## The hunt through films with (010) faces that contain tin for a given work function

To find which of 11 films with (010) faces that contain tin reaches a work function of 4.07 eV, to within 0.03 eV, the candidates go through PBE calculations in the unnamed code one at a time. The following table lists the mean nearest-neighbour distance of the candidates, known from earlier calculations.

| candidate | crystal structure | film | mean nearest-neighbour distance (Å) |
|---|---|---|---|
| Ga4AuPtSn4(010) | – | 12 Å, Ga at the surface | 2.7401 |
| Si3Ge4Sn2C(010) | Cm | 7.8 Å | 2.2637 |
| Cu2Au2Sn3Pb(010) | – | 11 Å, Pb at the surface | 2.6838 |
| InSn(010) | Cmme | 6.9 Å | 3.2565 |
| AuPdSn4Bi4(010) | – | 12 Å, Bi at the surface | 2.8764 |
| AuPtSn8(010) | C222 | 5.9 Å | 2.8064 |
| Cu2Au2SiSn3(010) | – | 11 Å, Si at the surface | 2.6042 |
| Si3Ge4SnPbC(010) | Cm | 5.8 Å | 2.2965 |
| HfSnO4(010) | Cmmm | 3.5 Å | 2.0553 |
| In4AuPdSn4(010) | – | 12 Å, In at the surface | 2.8369 |
| CuAuSn2(010) | – | 11 Å, Sn at the surface | 2.6777 |

Earlier results for films with (010) faces that contain tin show that those with a larger mean nearest-neighbour distance mostly have a smaller work function. This guides the choice of the next candidate.

We begin with Si3Ge4SnPbC(010). Its work function comes out as 4.48 eV. Since the result is too high, the search turns to CuAuSn2(010), whose mean nearest-neighbour distance is larger at 2.6777 Å. Its result is 4.42 eV. The result lies above the target. We move to a crystal with a larger mean nearest-neighbour distance, AuPdSn4Bi4(010) (2.8764 Å), and get 3.92 eV. If the last two results are joined by a straight line, the target falls at a mean nearest-neighbour distance of roughly 2.8168 Å. Of the remaining crystals, AuPtSn8(010) (2.8064 Å) is nearest, and it yields 4.05 eV. This time the value, 4.05 eV for AuPtSn8(010), lies within tolerance, so the search stops after four runs.